Goal: a mean nearest-neighbour distance of 2.5686 Å for Ga2In2TeSe3 (P3m1), within 0.0020 Å, by tuning the biaxial strain in the (0001) plane. Calculations: PBE+D3(BJ) in VASP 6.6.1. The settings open to me are -4.5, -3, -1.5 and 0 %, and nothing else.

The first run, at 0 %, gives 2.6054 Å. The current value is too high, and stretching a crystal usually moves its atoms apart. That points me to -1.5 %, which came out at 2.5924 Å.

A straight line through the last two runs reaches the target at about -4.2 %. The nearest setting available is -4.5 %, which gives 2.5677 Å. That matches 2.5686 Å within tolerance. Done.